Finding the pressure that gives Ge2TeSe (R-3m) a chosen lattice parameter c

At which pressure does the lattice parameter c of Ge2TeSe (R-3m) reach 20.02 Å, within 0.01 Å? Calculations with PBE in GPAW 26.7.0 answer this. Only 0, 0.5, 1 and 1.5 GPa are possible as settings for the runs.

The first setting is 1.5 GPa, and it gives 19.96 Å.

The current result is too low, and pressure usually shortens the lattice parameters. The search therefore continues with 1 GPa, which gives 20.02 Å.

This is within the tolerance, and the search ends after two runs.